# Which of the crystals that contain gallium has the wanted volume per atom

We look among 10 crystals that contain gallium for one with a volume per atom of 22.5 Å³, within 0.7 Å³. The volume per atom is calculated with PBE in VASP, one candidate after another.

For every candidate we already know the mean atomic mass, as given in the following table.

| candidate | mean atomic mass (u) |
|---|---|
| Ga4GeO8 (C2/m) | 36.9 |
| Sc5Ga2N7 (R-3m) | 33.0 |
| Ga6Fe8Ni8Si7 (Fm-3m) | 52.8 |
| Ga2Co21C6 (Fm-3m) | 50.0 |
| Ga2Tl2Te3S (Cmcm) | 120.4 |
| Ga2In3As5 (Cm) | 85.9 |
| AlGa3SbP3 (R3m) | 56.4 |
| Ga2HgSe4 (I-4) | 93.7 |
| Al2Ga2As3P (Cm) | 56.1 |
| AlGaCu2O4 (P-3m1) | 36.0 |

Earlier results for crystals that contain gallium show that those with a higher mean atomic mass mostly have a larger volume per atom. We use this to guide the choice among the candidates.

1. For Ga2Co21C6, the first candidate, the calculation yields 9.5 Å³.
2. The result lies below the target, and we therefore turn to a crystal with a higher mean atomic mass: Ga2In3As5, whose mean atomic mass is 85.9 u. It gives 27.2 Å³.
3. Too high. Following the rule of thumb, we move to a lower mean atomic mass and calculate AlGa3SbP3 (56.4 u), which gives 23.0 Å³.

Since the result falls within the tolerance, the search ends with this crystal.